The mean nearest-neighbour distance of crystals of space group P-3m1: locating a target value

The task is to find, among 11 crystals of space group P-3m1, a crystal whose mean nearest-neighbour distance is 2.33 Å. A deviation of 0.03 Å is allowed. The calculations use PBE+D3(BJ) in VASP, one crystal after another. For every candidate we already know the mean atomic mass. The table gives it.

\begin{tabular}{lr}
\hline
candidate & mean atomic mass (u) \\
\hline
MgB2Br8 & 62.3 \\
CaLi2SnO4 & 29.6 \\
CdF2 & 50.1 \\
NaTi3Se6 & 64.0 \\
Al2Te3 & 87.4 \\
ZnCu2SiSe4 & 67.1 \\
PSe & 55.0 \\
InAgI4 & 121.7 \\
HfSb2H2O6 & 47.3 \\
HfSeS & 96.5 \\
HfVSe2S2 & 75.2 \\
\hline
\end{tabular}

For crystals of space group P-3m1, earlier results link the two properties: a higher mean atomic mass mostly comes with a larger mean nearest-neighbour distance. This tells us which candidate to try. The search begins with PSe, which gives 2.51 Å. This is too high. So we pick a crystal with a lower mean atomic mass: HfSb2H2O6, with 47.3 u. It gives 1.83 Å. Draw a straight line through the last two points. It meets the target near a mean atomic mass of 53.0 u. The closest remaining candidate is CdF2 (50.1 u). The result is 2.31 Å. This matches the target of 2.33 Å, so this crystal is the answer.